The target is a band gap of 2.792 eV (within 0.020 eV) for SrZrO3 (cubic perovskite). Calculations with WC in SIESTA locate the required biaxial strain in the (111) plane. The accessible settings are limited to 0, +1, +2 and +3 %.

Starting from +2 %, the result is 2.939 eV.
This is too high, and one run does not indicate the direction, so a second run at +3 % follows. It gives 2.793 eV.
This lies within the tolerance of the target, so the search ends after two runs.